# Matching a target mean nearest-neighbour distance within a set of crystals of space group P6_3/mmc

This search asks which of 11 crystals of space group P6_3/mmc reaches a mean nearest-neighbour distance of 2.513 Å, within 0.050 Å. The mean nearest-neighbour distance is computed for a single candidate at each step, with r2SCAN in VASP 6.6.1.

The table below gives the known mean atomic mass of each candidate.

| candidate | mean atomic mass (u) |
|---|---|
| GaInSe3 | 84.29 |
| NaGaO2 | 31.18 |
| YZn2 | 73.22 |
| Ba3SrTa2O9 | 67.03 |
| KS | 35.58 |
| La2Tl | 160.73 |
| Co2Ge | 63.50 |
| GeO2 | 34.88 |
| ZrRu2 | 97.79 |
| RbTaBr3 | 101.23 |
| AlBiO3 | 56.79 |

We let earlier results for crystals of space group P6_3/mmc guide the choice. In those, the ones with a higher mean atomic mass mostly have a larger mean nearest-neighbour distance.

The search begins with YZn2, which gives 2.819 Å.

With the result above the target, the next choice is AlBiO3, which has a lower mean atomic mass of 56.79 u. Its result is 1.963 Å.

Linear estimate from the last two results: a mean atomic mass of about 67.35 u. The nearest remaining candidate is Ba3SrTa2O9, with 67.03 u, and it gives 2.165 Å.

This search ends without a hit. The guiding rule, together with the three runs made, suggests a mean atomic mass somewhere from 67.03 u to 73.22 u, yet every candidate left to try sits outside that range. The nearest value came from YZn2, at 2.819 Å.